Finding a suitable mean nearest-neighbour distance among crystals of three elements

The task is to find, among 12 crystals of three elements, a crystal whose mean nearest-neighbour distance is 2.0977 Å, to within 0.0300 Å. Each candidate is calculated in turn with LDA in VASP.

The following table lists the candidates together with their mean atomic mass, which is already known.

| candidate | structure | mean atomic mass (u) |
|---|---|---|
| BaVO3 | cubic perovskite | 47.3 |
| NiAg2Sn | Heusler | 98.3 |
| TiFe8Mo3 | P3m1 | 65.2 |
| CrMo3N2 | C2/m | 61.3 |
| ZrVC2 | P4/mmm | 41.5 |
| InAu2Sn | P-6m2 | 156.9 |
| Cu2IN | I-4m2 | 67.0 |
| Li2Ag4S3 | P-3m1 | 60.2 |
| Nb3Co2Cu | P4/mmm | 76.7 |
| GaCuSe2 | I-42d | 72.8 |
| Pd4Si3Ge | Pm | 72.8 |
| CoP6Te2 | P-62m | 55.6 |

For crystals of three elements, a higher mean atomic mass has mostly gone together with a larger mean nearest-neighbour distance in earlier results. We use this to decide which candidate to try. The search starts with InAu2Sn, which gives 2.7853 Å. This is too high, so a crystal with a lower mean atomic mass comes next: Nb3Co2Cu, with 76.7 u. It gives 2.6361 Å. This is above the target. A lower mean atomic mass should help. BaVO3 has a mean atomic mass of 47.3 u, and its result is 2.0929 Å. This crystal therefore meets the target, and the search stops after three runs.